### Search among crystals that contain tungsten for a wanted minimum direct gap

We searched 13 crystals that contain tungsten for one with a minimum direct gap of 1.55 eV, within 0.03 eV, calculating the minimum direct gap of each candidate in turn with r2SCAN+D3(BJ) in VASP. We started from the volume per atom of the candidates, which earlier calculations had already provided, as given below.

```
candidate         volume per atom (Å³)
WS2 (R3m)                         18.0
W2SeS3 (P3m1)                     18.6
WMoSe2S2 (P-6m2)                  19.2
W2Mo2Se5S3 (Cm)                   19.5
W4TeSe7 (Pm)                      21.2
WMoSe4 (P-6m2)                    20.5
WMoSe3S (Pm)                      19.9
W3TeSe2S3 (Cm)                    20.1
W2SeS3 (Pmn2_1)                   18.6
WSe3 (P4/mbm)                     35.5
W2Mo2SeS7 (Pm)                    18.2
W4SeS7 (Cm)                       18.3
WMo3Se2S6 (Cm)                    18.5
```

Among crystals that contain tungsten, earlier results indicated that the minimum direct gap was mostly smaller where the volume per atom was larger. The search was guided by this.

First, WS2 was calculated, giving a minimum direct gap of 1.98 eV. That was too high, so a crystal with a larger volume per atom came next: W4TeSe7, whose volume per atom was 21.2 Å³. It gave 1.27 eV. A linear estimate from the last two results placed the target near a volume per atom of 19.9 Å³. The closest remaining candidate was WMoSe3S (19.9 Å³), which gave 1.39 eV. A linear estimate based on the last two results gave a volume per atom of about 18.2 Å³. W2Mo2SeS7, with 18.2 Å³, came nearest of the candidates left and gave 1.53 eV. With this result close enough to 1.55 eV, the search among the crystals was complete.